**Screening crystals that contain tungsten by transverse speed of sound**

The question: which of 11 crystals that contain tungsten has a transverse speed of sound of 2.72 km/s, within 0.02 km/s? The transverse speed of sound is calculated with EAM in LAMMPS, for one candidate at a time. Each candidate's volume per atom is already known from earlier work. Here they are.

```
candidate  structure  volume per atom (Å³)
Ta3WMo2         Amm2                 16.72
TaW2          I4/mmm                 16.44
TaW3        P4_2/mmc                 17.07
TiTaW2          Pmmm                 16.73
AgW4            I4/m                 16.52
W5Mo3             P2                 15.83
TaW3            Cmmm                 16.29
WMo6             R-3                 15.70
W6Mo             R-3                 15.86
TaW2Mo        P4/mmm                 16.28
TiCu4W         F-43m                 13.23
```

We use a rule from earlier results for crystals that contain tungsten. A larger volume per atom usually comes with a lower transverse speed of sound. This guides the choice.

TiTaW2 comes first. Its transverse speed of sound is 2.55 km/s. The result is below the target. We move to TaW2Mo, with a smaller volume per atom of 16.28 Å³. Its result is 2.73 km/s. This is the crystal we were looking for.